# Biaxial strain in the (0001) plane and the mean nearest-neighbour distance of HfSnSe3S (P3m1): locating a target value

Exercise: at which biaxial strain in the (0001) plane does the mean nearest-neighbour distance of HfSnSe3S (P3m1) reach 2.636 Å, within 0.002 Å? We answer this with calculations using PBE+D3(BJ) in VASP. Only the following settings can be computed: -2, -1, 0, +1 and +2 %.

The first run is at 0 %. It gives 2.653 Å. We have a value that is too high. It is known that stretching a crystal usually moves its atoms apart. This points to -1 % as the next setting. That run gives 2.644 Å.

By a linear estimate, the target is reached at about -1.9 %. We take -2 %, the nearest setting. The run gives 2.636 Å. This is within the tolerance, so the search ends.

The next table sums up every run described above. The order is the order of the runs.

| strain (%) | mean nearest-neighbour distance (Å) |
|---|---|
| 0 | 2.653 |
| -1 | 2.644 |
| -2 | 2.636 |